This entry searches for the biaxial strain in the (10-10) plane at which PtIr (R-3m) has a density of 21.413 g/cm³, within 0.050 g/cm³. All runs use PBEsol in VASP. Runs are available only at -1.5, 0, +1.5 and +3 %.

The first run is at 0 %. It gives 22.124 g/cm³. The value is too high, and stretching a crystal usually lowers its density. So +3 % comes next. It gives 21.412 g/cm³. This is within the tolerance. The search ends.